Which biaxial strain in the (0001) plane gives Ba3ZrRu2O9 (P6_3/mmc) a volume per atom of 13.64 Å³ within 0.03 Å³? Runs with PET-OMAD-S in UPET answer this. Of all settings, only -3.6, -2.4, -1.2 and 0 % can be used for runs.

Run 1 at -1.2 %: 13.42 Å³. The value so far is too low. Since stretching a crystal usually gives it more volume, the next setting is 0 %, which gives 13.63 Å³. That matches 13.64 Å³ within tolerance, and the search stops here, after two runs.